# Finding a match for a given surface energy in films with (11-20) faces

This memo tracks a search over 12 films with (11-20) faces. Target surface energy: 0.44 J/m², within 0.07 J/m². Runs use PET-OMAD-S in UPET 0.3.1, one crystal at a time. Earlier calculations give the mean nearest-neighbour distance of each candidate:

| candidate | crystal structure | film | mean nearest-neighbour distance (Å) |
|---|---|---|---|
| SiC(11-20) | R-3m | 7.7 Å | 1.678 |
| AlGaSbP(11-20) | P3m1 | 4.1 Å | 2.378 |
| SiGe4C3(11-20) | P3m1 | 8.4 Å | 1.936 |
| WN(11-20) | WC type | 14.2 Å | 2.141 |
| GeS(11-20) | R3m | 11.3 Å | 2.445 |
| SnPb4Te4Se(11-20) | R3m | 9.1 Å | 2.965 |
| Sn2TeSe(11-20) | R-3m | 4.4 Å | 2.798 |
| CdHg4Te4Se(11-20) | R3m | 9.1 Å | 2.718 |
| Cd5Se2S3(11-20) | R3m | 4.3 Å | 2.474 |
| Al2Sn(11-20) | P6_222 | 11.2 Å | 2.824 |
| YScAlN3(11-20) | P3m1 | 6.4 Å | 2.006 |
| AlTlAsP(11-20) | P3m1 | 10.3 Å | 2.449 |

For films with (11-20) faces, earlier results show a trend: those with a larger mean nearest-neighbour distance mostly have a lower surface energy. The search uses this.

1. Start: Cd5Se2S3(11-20), with a surface energy of 0.32 J/m².
2. The value falls short. A crystal with a smaller mean nearest-neighbour distance should help. AlTlAsP(11-20), at 2.449 Å, gives 0.44 J/m².

The target was 0.44 J/m². This crystal meets it, so the search stops.